Goal: find the biaxial strain in the (001) plane at which the band gap of NaLaZr2O6 (I-42m) reaches 3.52 eV, within 0.02 eV. Calculated with PBE in SIESTA. We can compute at -3, -1.5, 0, +1.5 and +3 % and at no other settings.

Initial setting +3 %. Got 3.40 eV. The value from the first run was too low. That run was already at an end of the available settings. So the search moves to the one side left. Next is +1.5 %, with 3.52 eV. That is within the tolerance. We stop here.